## Search for the biaxial strain in the (0001) plane at which MnGeO3 (R-3) reaches a set density

Using VASP with PBEsol, I determine at which biaxial strain in the (0001) plane the density of MnGeO3 (R-3) is 5.48 g/cm³, to within 0.01 g/cm³. I can run the calculations only at the following settings: 0, +0.8, +1.6 and +2.4 %.

The first run, at 0 %, gives 5.62 g/cm³. The last run left the value too high. Given that stretching a crystal usually lowers its density, the next setting should be +1.6 %. With it I get 5.52 g/cm³. I estimate the target at about +2.24 % with a straight line through the previous two runs. Running at +2.4 %, the nearest setting, I obtain 5.48 g/cm³. This is close enough to 5.48 g/cm³, so no further run is needed.

The following table records each of the runs above, in the order in which they were made.

```json
[
  {"strain (%)": 0, "density (g/cm³)": 5.62},
  {"strain (%)": 1.6, "density (g/cm³)": 5.52},
  {"strain (%)": 2.4, "density (g/cm³)": 5.48}
]
```